Target: an electron affinity of 5.2 eV within 0.1 eV, among 9 single layers. Each candidate was calculated individually with r2SCAN+D3(BJ) using VASP. The structures used in these calculations had previously been relaxed with PBEsol.

The candidates and their band gaps, as obtained in earlier calculations, are as follows.

| candidate | band gap (eV) |
|---|---|
| Bi2Te3 | 1.35 |
| Sn3Se4S2 | 1.18 |
| Si3As2P | 1.74 |
| ZnCdCl4 | 4.96 |
| Ge3Sn3Se8S4 | 0.59 |
| GeSnPb6I16 | 2.42 |
| Si3AsP2 | 1.85 |
| In2Te5 | 1.34 |
| SnPb3I8 | 2.49 |

Earlier results for single layers show that those with a larger band gap mostly have a smaller electron affinity. This trend guided the choice of candidates. The first candidate is SnPb3I8, with an electron affinity of 3.6 eV. Since the value falls short of the target, Ge3Sn3Se8S4 was taken next because of its smaller band gap of 0.59 eV. The result is 5.5 eV. The linear estimate from the last two results is a band gap of about 0.89 eV. The closest remaining candidate is Sn3Se4S2, with 1.18 eV, and it yields 5.2 eV. This crystal is the one sought, and the search ends after three runs.